We want the pressure at which NbC (rock salt) has a density of 8.11 g/cm³, give or take 0.01 g/cm³. The runs below use PBEsol in the unnamed code. You can't pick an arbitrary value here. Runs are possible only at 0, 2.5, 5, 7.5 and 10 GPa.

At 0 GPa the result is 7.91 g/cm³. At this point the result is too low. The physics helps here: pressure raises the density. So 2.5 GPa is the sensible next step, and it returns 7.97 g/cm³. From the last two results, a straight line hits the target at roughly 8.3 GPa. The nearest setting, 7.5 GPa, gives 8.09 g/cm³. That step went the right way but not far enough, so the next run is further on, at 10 GPa. It gives 8.14 g/cm³. No setting hits the target. The neighbouring settings 7.5 GPa and 10 GPa give results on either side of 8.11 g/cm³, but neither is within the tolerance. The closer one is 7.5 GPa, with 8.09 g/cm³. A straight line between the two results reaches 8.11 g/cm³ at about 8.5 GPa.